At what pressure does the lattice parameter a of NbVSiN (R3m) come to 2.991 Å, within 0.003 Å? Calculations with PET-OMat-S in UPET provide the answer. I could run the calculations only at the following settings: 0, 1.5, 3, 4.5 and 6 GPa.

I began at 6 GPa, which gave 2.977 Å. It is known that pressure usually shortens the lattice parameters. Because the current value was too low, this pointed to 3 GPa as the next setting, and the run there gave 3.002 Å.

The last two runs, joined by a straight line, point to about 4.3 GPa. I therefore calculated at 4.5 GPa and obtained 2.989 Å. This falls within the tolerance, and the search was complete.

The table below collects each of these runs in chronological order.

```
pressure (GPa),a (Å)
6,2.977
3,3.002
4.5,2.989
```